**Target change in volume per atom among point defects in crystals that contain arsenic**

This page records a search among 15 point defects in crystals that contain arsenic for a change in volume per atom of 0.516 %, with a tolerance of 0.100 %. Each candidate is calculated in turn with PBEsol in GPAW.

The distance to the site's neighbours of each candidate is already known from earlier calculations and is listed below.

| candidate | crystal structure | defect | mean distance to neighbours (Å) |
|---|---|---|---|
| Al5Ga2As7 | C2 | Mg-doped, cell of 28 atoms | 2.57 |
| B5As2P3 | Imm2 | 6.67% S | 2.00 |
| GaAs | zinc blende | 6.25% Ge | 2.50 |
| Al2B3As5 | R3m | C-doped, cell of 30 atoms | 1.80 |
| ZrCuSiAs | P4/nmm | P-doped, cell of 32 atoms | 2.56 |
| Al5As4P | I-4m2 | Be-doped, cell of 50 atoms | 2.27 |
| AlBAs2 | I2_12_12_1 | Se-doped, cell of 32 atoms | 2.23 |
| GaAlAs2 | P3m1 | Ti-doped, cell of 36 atoms | 2.48 |
| In2AsP | P3m1 | Se-doped, cell of 36 atoms | 2.74 |
| Y2AsBr3 | P4/mmm | Sn-doped, cell of 24 atoms | 3.06 |
| In3SbAsP | P3m1 | 25% S | 2.62 |
| NaBeAs | P6_3/mmc | 25% Cd | 3.01 |
| CdSnAs2 | R-3m | Al-doped, cell of 28 atoms | 2.67 |
| AlTlAsP | Pmm2 | Sn-doped, cell of 32 atoms | 2.69 |
| Al4AsP3 | Pm | 4.17% Ge | 2.42 |

In earlier work on point defects in crystals that contain arsenic, the change in volume per atom has generally been larger where the distance to the site's neighbours is larger, so we pick candidates with that in mind. The search begins with C-doped Al2B3As5, giving -4.949 %. This is below the target, so we move to a crystal with a larger distance to the site's neighbours, namely Se-doped In2AsP (2.74 Å), which gives 1.514 %. The last two results, taken on a straight line, reach the target at a distance to the site's neighbours of approximately 2.59 Å. The candidate closest to this value is Mg-doped Al5Ga2As7 (2.57 Å), for which the result is 0.997 %. The linear estimate from the last two results is a distance to the site's neighbours of about 2.41 Å. The closest remaining candidate is Al4AsP3 with 4.17% Ge, at 2.42 Å, which gives -0.061 %. From a straight line through the last two results, the distance to the site's neighbours we want is about 2.50 Å. The nearest remaining candidate is GaAs with 6.25% Ge (2.50 Å), giving 1.068 %. From a straight line through the last two results, the distance to the site's neighbours we want is about 2.46 Å. The nearest remaining candidate is Ti-doped GaAlAs2 (2.48 Å), giving 0.485 %. That matches the target of 0.516 %, and the search stops after six runs.